### Candidates for a target minimum direct gap among crystals of space group R-3m

Target: a minimum direct gap of 1.00 eV, within 0.20 eV, among 13 crystals of space group R-3m. Each candidate is calculated separately with G0W0@PBE in VASP. The calculations used structures previously relaxed with PBEsol.

Each candidate is listed with its mean atomic mass, which is already known.

```json
[
  {"candidate": "SrCaF4", "mean atomic mass (u)": 34},
  {"candidate": "LiYS2", "mean atomic mass (u)": 40},
  {"candidate": "LiSbS2", "mean atomic mass (u)": 48},
  {"candidate": "MgSnN2", "mean atomic mass (u)": 43},
  {"candidate": "MgPbN2", "mean atomic mass (u)": 65},
  {"candidate": "MgGeN2", "mean atomic mass (u)": 31},
  {"candidate": "LiCoO2", "mean atomic mass (u)": 24},
  {"candidate": "NaScO2", "mean atomic mass (u)": 25},
  {"candidate": "Cu3AgO2", "mean atomic mass (u)": 55},
  {"candidate": "LaAlH6", "mean atomic mass (u)": 21},
  {"candidate": "HgPtF6", "mean atomic mass (u)": 64},
  {"candidate": "K4HgP2", "mean atomic mass (u)": 60},
  {"candidate": "NaNbN2", "mean atomic mass (u)": 36}
]
```

In earlier results for crystals of space group R-3m, mean atomic mass and minimum direct gap mostly move in opposite directions, with a higher mean atomic mass corresponding to a smaller minimum direct gap. Candidates are chosen accordingly. Starting with HgPtF6 gives 3.78 eV. Too high. Moving to a higher mean atomic mass, MgPbN2 (65 u) is calculated next and gives 0.86 eV. This crystal satisfies the tolerance for the target value 1.00 eV, which ends the search after two runs.